### Choosing among films that contain hafnium by density of states near the Fermi level

Which crystal has a density of states near the Fermi level of 0.46 states/eV per atom, within 0.03 states/eV per atom? There are 10 films that contain hafnium to choose from. We calculate the density of states near the Fermi level for one at a time, with r2SCAN in the unnamed plane-wave code.

Start with what is known. Earlier calculations give the following mean nearest-neighbour distances for the candidates.

| candidate | crystal structure | film | mean nearest-neighbour distance (Å) |
|---|---|---|---|
| ZrHfNbN3(11-20) | P3m1 | 6.3 Å | 2.11 |
| Hf2TiC3(110) | I4/mmm | 4.5 Å | 2.15 |
| HfNb2VC4(11-20) | R3m | 7.9 Å | 2.09 |
| Hf2Ge3Sn(100) | – | 8 Å, Sn at the surface | 2.71 |
| Hf2GaCd(110) | – | 9 Å, Ga at the surface | 2.96 |
| Hf2TiCN2(010) | Imm2 | 6.8 Å | 2.17 |
| LiHf2Cd(110) | – | 9 Å, Li at the surface | 2.92 |
| HfTa2C3(001) | Immm | 14.4 Å | 2.21 |
| ZrHf(11-20) | WC type | 4.8 Å | 2.97 |
| HfB2(11-20) | P6/mmm | 6.3 Å | 2.00 |

Among films that contain hafnium, a larger mean nearest-neighbour distance mostly goes with a higher density of states near the Fermi level. This is known from earlier results, and it guides our choice.

For Hf2GaCd(110), the first candidate, we get 0.75 states/eV per atom. Too high. We move to a smaller mean nearest-neighbour distance and choose Hf2Ge3Sn(100) (2.71 Å). This gives 0.56 states/eV per atom. The result lies above the target. So we turn to HfTa2C3(001), which has a smaller mean nearest-neighbour distance of 2.21 Å. Its value is 0.28 states/eV per atom. The results so far and the search rule place the wanted mean nearest-neighbour distance between 2.21 Å and 2.71 Å. None of the untried candidates has a mean nearest-neighbour distance in that range. The closest result was that of Hf2Ge3Sn(100), at 0.56 states/eV per atom. The search ends here after three runs.